# Locating a target surface energy among films with (11-20) faces

One candidate at a time, the surface energy of 15 films with (11-20) faces is calculated with PET-MAD-S 1.6 in UPET 0.3.1 until one lies within 0.09 J/m² of 1.00 J/m².

From earlier calculations, the mean nearest-neighbour distances of the candidates are as follows.

```
candidate	crystal structure	film	mean nearest-neighbour distance (Å)
NbN(11-20)	NiAs type	6.0 Å	2.111
ZrTiN2(11-20)	R-3m	4.7 Å	2.117
In2SbP(11-20)	R3m	6.6 Å	2.611
AlInSbAs(11-20)	P3m1	15.3 Å	2.542
Si6GeC(11-20)	P3m1	9.2 Å	2.161
AlIn2SbP2(11-20)	P-3m1	3.8 Å	2.481
PdPtTe2(11-20)	R3m	8.0 Å	2.591
Cd2NF(11-20)	R-3m	3.5 Å	2.212
Ga3InSb4(11-20)	R3m	8.9 Å	2.665
SnPb4Te5(11-20)	R-3m	9.1 Å	3.033
GePbC(11-20)	P-3m1	3.9 Å	1.965
HfSn(11-20)	R-3m	11.2 Å	3.004
WSiC2(11-20)	P6_3mc	6.2 Å	1.868
ZnSiN2(11-20)	P3m1	9.2 Å	1.756
NbGaC2(11-20)	P-3m1	8.8 Å	2.016
```

Earlier results for films with (11-20) faces show that those with a larger mean nearest-neighbour distance mostly have a lower surface energy, and this guides the choice.

A first calculation, for AlInSbAs(11-20), yields a surface energy of 0.53 J/m². This is too low, so a crystal with a smaller mean nearest-neighbour distance is next: Cd2NF(11-20), with 2.212 Å. It gives 0.94 J/m². With this result, the crystal sought has been found.